# Matching a desired formation energy within crystals of space group Pmma that contain oxygen

We search 11 crystals of space group Pmma that contain oxygen for a formation energy of -2.728 eV/atom within 0.020 eV/atom. The formation energy of each candidate is calculated separately with PBE+U in VASP 6.6.1.

For each candidate, the volume per atom has been calculated before. These values are summarised in the table that follows.

| candidate | volume per atom (Å³) |
|---|---|
| BaNdFe2O5 | 13.97 |
| SrSmNi2O5 | 12.74 |
| BaHoFe2O5 | 13.40 |
| BaDyFe2O5 | 13.45 |
| RbTa2CoO7 | 16.30 |
| SrLuFe2O5 | 12.75 |
| SrScFe2O5 | 12.76 |
| V2AgO4 | 14.39 |
| MnPdO3 | 11.60 |
| SrLuNi2O5 | 12.14 |
| BaLaFe2O5 | 14.23 |

Earlier results are available for crystals of space group Pmma that contain oxygen. They show that the formation energy mostly falls as the volume per atom rises, so a larger volume per atom points to a lower formation energy. This guides the selection.

For MnPdO3, the first candidate, the formation energy is -1.347 eV/atom. The value lies above the target. The next choice is RbTa2CoO7, with a larger volume per atom of 16.30 Å³. It gives -2.717 eV/atom. The result agrees with the target of -2.728 eV/atom within the tolerance. This crystal is the one looked for.